Which strain along [0001] under uniaxial stress gives SiSnC2 (P3m1) the mean nearest-neighbour distance we want?

At which strain along [0001] under uniaxial stress does the mean nearest-neighbour distance of SiSnC2 (P3m1) reach 1.9795 Å, to within 0.0010 Å? Calculations with PBEsol in VASP can answer that. Not every setting is open to calculation. Runs can be carried out at -3, -2, -1 and 0 % only.

To begin with, a calculation at -1 % yields 1.9728 Å.

The result so far is too low, and physics points the way: stretching a crystal usually moves its atoms apart. Moving accordingly to 0 % gives 1.9796 Å. Close enough: the search is complete.